Target lattice parameter c of ScZn2Se3F (P-6m2): scan in pressure

At which pressure does ScZn2Se3F (P-6m2) reach a lattice parameter c of 9.7554 Å, within 0.0100 Å? This is determined by calculations with r2SCAN in GPAW 26.7.0. Runs exist for 0, 2, 4 and 8 GPa only. Other settings are not covered.

At 0 GPa, the first calculation yields 10.0267 Å. Value so far: too high. Physically, pressure usually shortens the lattice parameters. The search therefore moves to 4 GPa, with the result 9.8809 Å. Fitting a straight line to the last two results puts the target near 7.4 GPa. The run at 8 GPa, the closest available setting, gives 9.7497 Å. This value meets the target within the tolerance, and the search is finished after three runs.